Among 13 crystals of space group P-6m2, we seek a crystal whose volume per atom equals 10.1 Å³ to within 0.6 Å³. Candidates are calculated one after the other with PBE, using VASP 6.6.1.

The following table lists the candidates together with the mean atomic mass of each, already known.

```
candidate  mean atomic mass (u)
MgRuO                        47
Mg2Ge2N                      42
Hf3H                        134
Li3H2                         5
Si5N                         26
In3B2As                      74
Be2CdSe                      52
ZrZn4N                       61
CuSnO                        66
Au2TeS3                     103
Al7N                         25
LaAl3N2                      41
RbGeBr2                      79
```

The selection relies on a trend found earlier for crystals of space group P-6m2: a higher mean atomic mass mostly accompanies a larger volume per atom.

The search begins with Au2TeS3. Its volume per atom is 25.6 Å³.

Too high a result calls for a lower mean atomic mass. The candidate Al7N, at 25 u, gives 15.6 Å³.

The result exceeds the target. The next candidate is therefore Li3H2, whose mean atomic mass is lower at 5 u. Its result is 9.9 Å³.

The crystal thus meets the target of 10.1 Å³, and no further candidate is examined.